This memo tracks a search on ZnTe (zinc blende). The thickness of a film with (110) faces is varied until the electron affinity is 3.178 eV within 0.030 eV. All runs use HSE06@PBE in GPAW. Structures were not relaxed in these runs. They had been relaxed earlier with r2SCAN. Runs are possible at 4.3, 8.6, 12.8 and 17.1 Å only.

First run, at 8.6 Å: 3.044 eV. The result falls short. A second setting is needed to see the slope. At 12.8 Å we get 3.183 eV. 3.183 eV at 12.8 Å is close enough to 3.178 eV. The search ends after two runs.